In search of the right biaxial strain in the (001) plane: the in-plane stress of TiO2 (I4_1/amd)

For TiO2 (I4_1/amd), I searched for the biaxial strain in the (001) plane that sets its in-plane stress to -7.93 GPa, within 0.80 GPa, using PBEsol in the unnamed code. I could only run the calculations at -3, -1.5, +1.5 and +3 %, so the answer has to come from those settings.

My first run, at +1.5 %, gives 4.34 GPa. So far the value was too high. It is well established that more stretching needs more tensile stress, so the next setting to try was -3 %, and it gave -8.02 GPa.

Since this is within the tolerance, there was no need for another run. Between the runs, an interpolation puts the exact value of -7.93 GPa at roughly -2.97 %.